Target minimum direct gap within a set of crystals of four elements

Using LDA in FLEUR MaX-R8.1, we calculate the minimum direct gap of 9 crystals of four elements one by one until one reaches 0.93 eV within 0.03 eV. Structures come from an earlier relaxation with rVV10. For guidance, the table gives the mean atomic mass of every candidate, already known.

```
candidate    structure  mean atomic mass (u)
ScGe2SbTe5        P3m1                   106
PtGeSe2S2         P2/m                    82
GeBi3SbTe7        P3m1                   143
SnPbTeSe           R3m                   133
GeBi2Sb2Te7       P3m1                   136
Ge4TeSeS2           Pm                    70
PbAs2Te2S2        R-3m                    97
GeSnTeSe           R3m                    99
CaAlSiH           P3m1                    24
```

Among crystals of four elements, a higher mean atomic mass has mostly gone with a smaller minimum direct gap in earlier results, and the choice follows this.

Run 1, PtGeSe2S2: 0.22 eV. This is too low, so next is a crystal with a lower mean atomic mass: CaAlSiH, with 24 u. It gives 1.19 eV. This is too high, so next is a crystal with a higher mean atomic mass: Ge4TeSeS2, with 70 u. It gives 0.73 eV. The search has ended without a match. The results so far and the search rule put the wanted mean atomic mass between 24 u and 70 u, but no untried candidate falls in that range. The closest result came from Ge4TeSeS2, with 0.73 eV.